We search 10 crystals of space group C2/m for a band gap of 1.8 eV within 0.1 eV. The band gap of each candidate is calculated separately with PBEsol in Quantum ESPRESSO 7.5. The mean atomic mass is available for all candidates and appears in the following table.

```
candidate   mean atomic mass (u)
SrCaNi4As4                    66
LaInAu2O4                     89
LiNbO3                        30
Sc2AlIn2N5                    42
FeNi4Pd2                      72
InCu3Rh2O6                    51
Sr2CuAuO4                     62
Zn3Si2GeN6                    34
Li2Au5                       143
Hf4Cr3N7                      69
```

The choice of candidates is guided by earlier results for crystals of space group C2/m. In these, the band gap is mostly smaller when the mean atomic mass is higher.

The search starts with Sr2CuAuO4, which gives 1.1 eV. This result is too low, so the next candidate should have a lower mean atomic mass. It is Sc2AlIn2N5, with a mean atomic mass of 42 u, and gives 1.5 eV. The value lies below the target. The next choice is Zn3Si2GeN6, with a lower mean atomic mass of 34 u. It gives 1.6 eV. The result is below the target. A lower mean atomic mass is chosen next: LiNbO3, with 30 u, which gives 3.6 eV. The search ended without a match after four runs. Based on the results so far and the search rule, the sought crystal should have a mean atomic mass between 30 u and 34 u. None of the untried candidates falls in this range. The closest result was that of Zn3Si2GeN6, with 1.6 eV.